## Dependence of the lattice parameter c of GaCuSe2 (I-42d) on the share of Se replaced by S

To find the share of Se replaced by S for which the lattice parameter c of GaCuSe2 (I-42d) is 10.80 Å (within 0.03 Å), I ran a series of r2SCAN calculations in the unnamed code. Only 0, 25, 50, 75 and 100 % can be used as settings.

I started at 25 %, which gives 10.95 Å.
The first result exceeds the target. To find out which way to go, I made a second run at 50 % and obtained 10.79 Å.
The value is within the tolerance, so the search was complete after two runs.